The task is to find the strain along [0001] under uniaxial stress at which ZnCdSeS (P3m1) has a maximum zone-centre phonon frequency without LO shift of 283.9 cm⁻¹, to within 0.4 cm⁻¹. The calculations use PBEsol in VASP. Only the following settings are available for runs: -2.4, -1.6, -0.8 and 0 %.

Starting at 0 %, we find 277.8 cm⁻¹. An initial calculation at the limit of the range gave a value below the target. Only settings in one direction are therefore left, and -0.8 % follows with 280.9 cm⁻¹. If the value changes linearly, the target lies at about -1.57 %. So we take -1.6 %, the nearest setting, and find 283.7 cm⁻¹. That is within the tolerance, and the search is complete.